At which strain along [001] under uniaxial stress does GdRh3B (Pm-3m) have a volume per atom of 14.34 Å³, within 0.01 Å³? Calculations with PBEsol in VASP provide the answer. We cannot choose the setting freely, because runs are possible only at -3.6, -2.4, -1.2 and 0 %.

We start at −2.4 % and obtain 14.25 Å³. As stretching a crystal usually gives it more volume, and the present value is too low, the search moves towards 0 %. With this setting we obtain 14.43 Å³.

From a straight line through the two latest points, the target should lie near −1.2 %. The closest setting available, −1.2 %, yields 14.34 Å³. The result therefore meets the target of 14.34 Å³ within the tolerance, and we end the search.